We search 10 crystals that contain arsenic for a Debye temperature of 301.5 K, allowing a deviation of 3.0 K. The calculations, one candidate at a time, use PET-OMAD-S+D3(BJ) in UPET.

From earlier calculations we know the mean nearest-neighbour distance of each candidate, and these values are collected in the table that follows.

| candidate | structure | mean nearest-neighbour distance (Å) |
|---|---|---|
| Al2Ga3As2P3 | R3m | 2.36 |
| In6Sb2AsP3 | P31m | 2.58 |
| Al2SbAs | P3m1 | 2.50 |
| Ga2In2SbAsP2 | Cm | 2.45 |
| In4SbAs2P | P-42m | 2.59 |
| AlIn3As4 | Pmm2 | 2.52 |
| Al2InSbAs2 | I-4m2 | 2.52 |
| Al8Sb6AsP | Amm2 | 2.51 |
| In3AsP2 | Imm2 | 2.53 |
| Al2InSb2As | I-4m2 | 2.58 |

For crystals that contain arsenic, earlier results suggest that a larger mean nearest-neighbour distance mostly goes with a lower Debye temperature. This trend helps us decide which candidate to try next.

1. As a first candidate we take In3AsP2, which gives 266.7 K.
2. That falls short of the target, so we move to Al2SbAs, which has a smaller mean nearest-neighbour distance of 2.50 Å. The calculation gives 301.7 K.

This is the crystal we wanted, found after two runs.